### Shear strain between [100] and [010] and the mean nearest-neighbour distance of ZrAs2 (Pnma)

Question: at which shear strain between [100] and [010] does the mean nearest-neighbour distance of ZrAs2 (Pnma) reach 2.654 Å, within 0.004 Å? Answered by calculations with r2SCAN in VASP 6.6.1. Restriction: the setting is limited to 0, +2.25, +4.5 and +6.75 %.

First run, at 0 %: 2.727 Å. Since the first run already sat at an end of the range and came out too high, every remaining candidate lies on one side of it. Next: +4.5 %. Result: 2.678 Å.

The last two runs, joined by a straight line, put the target near +6.7 %. Run at +6.75 %, the closest available: 2.653 Å. The result lies within the tolerance around the target 2.654 Å. The search stops after three runs.